At which share of Si replaced by Ge does the density of HfCo2Si2 (I4/mmm) reach 10.05 g/cm³, within 0.06 g/cm³? SevenNet-l3i5 calculations in SevenNet answer this. Only 0, 25, 50, 75 and 100 % are available as settings for the runs.

At 0 %, the first result is 8.74 g/cm³.

With the starting setting at one end of the range giving too low a value, all remaining candidates lie on one side. Running 25 % gives 9.11 g/cm³.

From a straight line through the last two points, the target lies at about 89 %. At 100 %, the nearest available setting, the run gives 10.03 g/cm³.

That meets the target 10.05 g/cm³ within the tolerance. Search complete after three runs.